Using VASP and PBE, a series of runs was performed on ZrHf3Si4 (Pmm2) to locate the pressure at which its density equals 8.84 g/cm³ within 0.04 g/cm³. Runs can be carried out at 0, 3, 6, 9 and 12 GPa and at no other settings.

A first calculation at 0 GPa gives a value of 8.58 g/cm³.

So far the value is too low. It is known that pressure raises the density. The search therefore continues with 3 GPa, and the result is 8.85 g/cm³. This value meets the target within the tolerance, and the search is therefore complete.